Runs with PBEsol in VASP search for the biaxial strain in the (001) plane that brings the mean nearest-neighbour distance of NiCu4PdSn2 (Pmm2) to 2.595 Å, within 0.003 Å. Runs are possible only at -3, -2, -1 and 0 %.

Run one: 0 %, giving 2.610 Å. Current value: too high. It is known that stretching a crystal usually moves its atoms apart. Accordingly, -1 % comes next and gives 2.596 Å. Here the search ends, since the result is within the tolerance.